We look for the strain along [001] under uniaxial stress that gives NbH2 (fluorite) a c-axis product of resistivity and mean free path of 7.326 ×10⁻¹⁶ Ω m², within 0.090 ×10⁻¹⁶ Ω m², using RPBE calculations in VASP. The atomic positions and cell shapes were taken from PBEsol relaxations done beforehand. The available runs cover -2.4, -1.2, +1.2 and +2.4 % and nothing in between.

The search opens at -1.2 %, where the result is 8.384 ×10⁻¹⁶ Ω m². To see which way the value moves after a first result that is too high, we add a run at -2.4 % and obtain 9.117 ×10⁻¹⁶ Ω m².

The last two results, joined by a straight line, suggest about +0.5 %. At +1.2 %, the nearest setting on offer, the value is 7.635 ×10⁻¹⁶ Ω m². Treating the change between the last two runs as linear, we expect the target near +2.0 %. The run at +2.4 %, the nearest available, gives 7.332 ×10⁻¹⁶ Ω m². This result falls inside the tolerance, and the search stops here.